Finding the strain along [0001] under uniaxial stress that brings MgZnSe2 (R3m) to a chosen volume per atom

To find where the volume per atom of MgZnSe2 (R3m) comes to 25.607 Å³, within 0.030 Å³, we vary the strain along [0001] under uniaxial stress and calculate each setting with PBE in SIESTA. Only the settings -1.5, 0, +1.5 and +3 % are available for calculation.

The first run, at 0 %, gives 25.338 Å³. So far the result is too low, and physics points the way: stretching a crystal usually gives it more volume. The search therefore tries +3 % and obtains 25.668 Å³.

The target lies between the results at 0 % and +3 %, so we try +1.5 % in between. It gives 25.515 Å³. The target of 25.607 Å³ lies between the results for +1.5 % and +3 %, two neighbouring settings, yet neither result falls within the tolerance. The closer one is +3 %, with 25.668 Å³. A straight line between the two results reaches the target at about +2.4 %.